# Finding the biaxial strain in the (001) plane that gives K2NaGaAs2 (Ibam) the wanted volume per atom

The aim of this search is the biaxial strain in the (001) plane that brings the volume per atom of K2NaGaAs2 (Ibam) to 27.14 Å³ within 0.06 Å³. All runs use PBEsol in SIESTA. My runs are restricted to -3, -2, -1 and 0 %.

My first calculation was at −1 %. The result is 26.72 Å³.

The value so far was too low. Since stretching a crystal usually gives it more volume, I moved to 0 %, on the side this points to, and obtained 27.12 Å³. This is within the tolerance, so I stopped the search after two runs.